I wanted to find out which of 9 crystals that contain potassium had a minimum direct gap of 3.54 eV, within 0.20 eV. The candidates were calculated one at a time with LDA in VASP. The table below lists the volume per atom of each candidate, taken from earlier calculations.

| candidate | volume per atom (Å³) |
|---|---|
| KLaO2 (R-3m) | 17.560 |
| KHF2 (I4/mcm) | 12.134 |
| Cs2KYF6 (Fm-3m) | 19.339 |
| KPbIBrCl (Pmmm) | 39.390 |
| KScTi2O6 (Pmm2) | 11.860 |
| KTaO3 (cubic perovskite) | 12.440 |
| CsKO (half-Heusler) | 23.890 |
| K5TeCl3 (P-62m) | 43.128 |
| K2SnCl6 (Fm-3m) | 24.987 |

Earlier results for crystals that contain potassium showed that those with a larger volume per atom mostly had a smaller minimum direct gap, and this was used to guide the choice of candidates.

The first calculation was for KPbIBrCl, and the result was 0.93 eV. This was too low, so a crystal with a smaller volume per atom was chosen next: K2SnCl6, whose volume per atom was 24.987 Å³. It gave 2.06 eV. The value was too low. The next candidate therefore had a smaller volume per atom: KLaO2, with 17.560 Å³, which gave 3.58 eV. This crystal was therefore the one sought, found after three runs.